The search covers 11 crystals of space group Pmn2_1. Its aim is a minimum direct gap of 1.76 eV, within 0.10 eV. Each step is one calculation with PBE in CP2K. Earlier calculations give the mean nearest-neighbour distance of each candidate. The table lists these values.

```
candidate,mean nearest-neighbour distance (Å)
Al2SbAs,2.536
YTaO4,1.942
LiAgH2,1.869
ScNbO4,1.974
LuTaO4,1.933
YNbO4,2.005
LaTaO4,1.967
SiGeO4,1.830
AlInP2,2.426
LaNbO4,2.042
Li2ZnSnS4,2.390
```

For crystals of space group Pmn2_1, the mean nearest-neighbour distance and the minimum direct gap tend to move in opposite directions. A larger mean nearest-neighbour distance usually means a smaller minimum direct gap. The search uses this pattern.

First, ScNbO4 is calculated. It gives 2.61 eV. The target is lower. Hence LaNbO4 is tried, whose mean nearest-neighbour distance is larger at 2.042 Å. Its value is 2.82 eV. The calculation for LaNbO4 did not bring the target closer. Clearly the mean nearest-neighbour distance does not decide alone. The search continues. To bring the value down, the next candidate is AlInP2, with a larger mean nearest-neighbour distance, namely 2.426 Å. Its result is 1.43 eV. The linear estimate from the last two results is a mean nearest-neighbour distance of roughly 2.335 Å. Li2ZnSnS4, with 2.390 Å, is the closest of those left, and its result is 1.77 eV. This is the crystal sought. The search stops after four runs.